The task is to find, among 8 crystals of space group Amm2, a crystal with a band gap of 2.055 eV to within 0.080 eV. Each candidate is calculated in turn with revPBE in FLEUR. All structures had previously been relaxed with PBEsol, a different method from the one used for the properties. Each candidate's mean atomic mass, already known, appears in the table below.

| candidate | mean atomic mass (u) |
|---|---|
| NaNbO3 | 32.8 |
| NiCu4Au3Sn4 | 114.9 |
| Cu4AgAu3Sn4 | 119.0 |
| RbNbSe3 | 83.1 |
| KNbO3 | 36.0 |
| RbNbO3 | 45.3 |
| FeCo | 57.4 |
| Al2Ga2AsP3 | 45.2 |

For crystals of space group Amm2, earlier results indicate that the band gap is mostly smaller where the mean atomic mass is higher, and the search made use of this.

The first candidate is Al2Ga2AsP3, whose band gap comes out as 1.409 eV.

The value falls short of the target, so the next candidate has a lower mean atomic mass. This is NaNbO3, with 32.8 u, and it gives 2.110 eV.

The search thus ends with this crystal as the one that was sought.